Our target is an effective electron mass of 0.189 mₑ, within 0.020 mₑ, among 11 crystals of space group Imm2. Candidates are calculated one at a time with PBE+D3(BJ) in SIESTA.

The minimum direct gap of each candidate is known from earlier calculations and is listed below.

| candidate | minimum direct gap (eV) |
|---|---|
| Al2Ga2InSb5 | 0.362 |
| Zn7Se6S | 1.466 |
| Ag2Bi2SO3 | 0.412 |
| Mg2SiH2O5 | 4.615 |
| MgZn6O7 | 1.103 |
| Mg7Se6S | 2.747 |
| Cd7Se6S | 0.727 |
| AlGa2P2N | 0.469 |
| Mg2GeH2O5 | 3.643 |
| Li2Bi2SO3 | 1.879 |
| Mg2SnH2O5 | 2.233 |

In earlier results for crystals of space group Imm2, candidates with a larger minimum direct gap mostly also had a larger effective electron mass, so we let the minimum direct gap steer the search.

First in line is Cd7Se6S. Its effective electron mass is 0.072 mₑ. This is too low, so we turn to a crystal with a larger minimum direct gap: Zn7Se6S, whose minimum direct gap is 1.466 eV. It gives 0.109 mₑ. The last two results, joined by a straight line, suggest a minimum direct gap of about 3.064 eV. Among the remaining crystals, Mg7Se6S with 2.747 eV is closest. Its result is 0.201 mₑ. That result lies within the tolerance, which makes this crystal the one sought. The search took three runs in total.